Among 11 crystals of space group C2/m that contain chlorine, I looked for one with a formation energy of -1.69 eV/atom, give or take 0.04 eV/atom. Each candidate was calculated separately with MACE-MPA-0+D3(BJ) in MACE 0.3.16. The mean atomic mass is already known for every candidate:

```
candidate   mean atomic mass (u)
TaCl4                         65
Bi4PClO4                      97
Na5Br2Cl3                     38
Mg2ZnCl6                      36
MgZnCl4                       39
RbK5Cl6                       41
MgCdCl4                       46
Bi4AsTe4Cl                   146
Mg2BrCl3                      39
NbCl4                         47
LiGaCl4                       36
```

Earlier results for crystals of space group C2/m that contain chlorine show that a higher mean atomic mass mostly goes with a higher formation energy, so that's a useful guide for picking the next candidate.

First up: Bi4PClO4, with a formation energy of -1.10 eV/atom. That's too high, so next is a crystal with a lower mean atomic mass: NbCl4, at 47 u. It gives -1.47 eV/atom. Too high. Moving to a lower mean atomic mass, the next candidate is Mg2ZnCl6 (36 u), which gives -1.82 eV/atom. Too low. Moving to a higher mean atomic mass, the next candidate is MgCdCl4 (46 u), which gives -1.69 eV/atom. This crystal fits -1.69 eV/atom, which means the search is over after four runs.